A crystal with a band gap of 2.74 eV (tolerance 0.20 eV) is sought among 12 crystals that contain gallium. Each candidate is calculated in turn, using MVS in VASP. Relaxation of the structures had been done with r2SCAN in advance.

Candidates and their mean atomic masses, known in advance:

```
candidate,mean atomic mass (u)
Ga2Pd (antifluorite),82
AlGaO3 (R3c),29
GaSbO4 (C2/m),43
GaAuS2 (I-42d),83
Al2Ga2SbAs3 (Amm2),67
Mn3Ga (Cu3Au type),59
Al2Ga2SbN3 (Amm2),45
GaInAg2S4 (I-42m),66
GaAs (zinc blende),72
GaPd (CsCl type),88
LiGaS2 (I-42d),35
Ga2CuSbS2 (I-4m2),65
```

Earlier results for crystals that contain gallium show that those with a higher mean atomic mass mostly have a smaller band gap. This trend, which holds for crystals that contain gallium, was used to guide the choice.

For GaAs, taken first, the band gap is found to be 2.16 eV. This is too low, so a crystal with a lower mean atomic mass is taken next: GaInAg2S4, with 66 u. It gives 1.42 eV. Departure from the rule of thumb at GaInAg2S4: the result moved away from the target. More than the mean atomic mass is involved. The search is continued. Since the result is too low, Al2Ga2SbN3 follows, its mean atomic mass being lower at 45 u. It gives 0.00 eV. The result for Al2Ga2SbN3 moved away from the target, against the rule of thumb. The mean atomic mass is therefore not all that counts. The search is continued. To raise the value, AlGaO3 is calculated (mean atomic mass 29 u, lower): 5.23 eV. Linear estimate: mean atomic mass about 37 u. The closest remaining candidate is LiGaS2, at 35 u. Result: 4.19 eV. A straight line through the last two results puts the target at a mean atomic mass of about 43 u. Of those left, GaSbO4 comes nearest (43 u) and gives 2.67 eV. The crystal sought is therefore this one. No further candidates were examined.